### Minimum direct gap among crystals of space group P-3m1

Among 9 crystals of space group P-3m1, a crystal with a minimum direct gap within 0.1 eV of 4.1 eV is sought. Each candidate is calculated in turn with MS2, using VASP 6.6.1. The structures used here had been relaxed with r2SCAN in a previous step.

The known mean atomic mass of the candidates is as follows.

```
candidate	mean atomic mass (u)
Ge3Te2Se	92
SrCd2As2	92
La2SO2	68
KAlMo2O8	32
SiGe	50
SrCd2P2	75
Pb3TeSe2	151
Y2O3	45
Pb3Te2Se	159
```

The choice is guided by earlier results for crystals of space group P-3m1, in which a higher mean atomic mass mostly coincides with a smaller minimum direct gap.

1. For the first candidate, Pb3Te2Se, the minimum direct gap comes out as 0.7 eV.
2. Being below the target, this calls for a lower mean atomic mass. SrCd2P2, at 75 u, gives 1.1 eV.
3. This is too low, so a crystal with a lower mean atomic mass is next: KAlMo2O8, with a mean atomic mass of 32 u. It gives 4.1 eV.

With a result inside the tolerance, this is the crystal sought, found after three runs.